## Which of the crystals of space group I4/mmm has the wanted formation energy

One candidate at a time, r2SCAN-L runs in VASP look for a crystal among 12 crystals of space group I4/mmm with a formation energy of -0.3746 eV/atom, within 0.0500 eV/atom.

Earlier calculations already provide the mean nearest-neighbour distances of the candidates, shown here:

```
candidate  mean nearest-neighbour distance (Å)
CaCu2Sn2                                  2.76
Cu3Pt                                     2.61
GaSe                                      2.48
TaNbGe                                    2.68
Ti3C2N                                    2.14
AlAu2                                     2.75
TaVGe                                     2.57
La2CuO4                                   2.21
AlCu3                                     2.57
Hf3C2N                                    2.29
HfTaGe                                    2.75
AlNi2                                     2.44
```

For crystals of space group I4/mmm, earlier results suggest that the formation energy is mostly higher where the mean nearest-neighbour distance is larger, so the choice follows the mean nearest-neighbour distance.

AlNi2 comes first. Its formation energy is -0.4398 eV/atom.

Since the result falls short of the target, the next candidate is chosen with a larger mean nearest-neighbour distance. This is GaSe, with a mean nearest-neighbour distance of 2.48 Å, and its calculation yields -0.4083 eV/atom.

The result meets the target of -0.3746 eV/atom, which ends the search with this crystal.